At what biaxial strain in its plane does the band gap of Ge2Bi2Se5 (single layer) reach 0.67 eV, to within 0.01 eV? We answer this with calculations using TPSS in VASP. We are restricted to the settings -0.5, 0, +0.5 and +1 %, since runs are possible at these and at no others.

Starting at 0 %, the result is 0.72 eV. We are above the target, but with only one point we cannot say which way to move. A run at +1 % gives 0.62 eV.

A linear estimate from the last two runs puts the target at roughly +0.50 %. The nearest setting we can use is +0.5 %, and there the result is 0.67 eV. This meets the target of 0.67 eV within the tolerance, and the search ends after three runs.